## A crystal among crystals that contain selenium with the target density

I went looking among 10 crystals that contain selenium for one with a density of 5.08 g/cm³ (tolerance 0.20 g/cm³), running VASP with RPBE on one candidate after another. These are the candidates, each with its known mean atomic mass:

```
candidate           mean atomic mass (u)
MgHgSe2 (P3m1)                        96
HgPbSe2 (P3m1)                       141
Hg2TeSe (P3m1)                       152
Pb7Se3S4 (R-3m)                      130
MgPbSe2 (P4/mmm)                      97
Cd2TeSe (P3m1)                       108
Mg4TeSe3 (R3m)                        58
BaCa2PbSe (P4/mmm)                   101
Zn2TeSe (P3m1)                        84
Al2SeS (Pmn2_1)                       41
```

For crystals that contain selenium, previous results suggest that a higher mean atomic mass tends to mean a higher density, and I picked candidates accordingly.

First up was Pb7Se3S4, at 7.33 g/cm³.

Too high. Next I took Zn2TeSe, whose mean atomic mass is lower (84 u), and got 5.06 g/cm³.

That makes this the crystal I was after, matching 5.08 g/cm³ closely enough.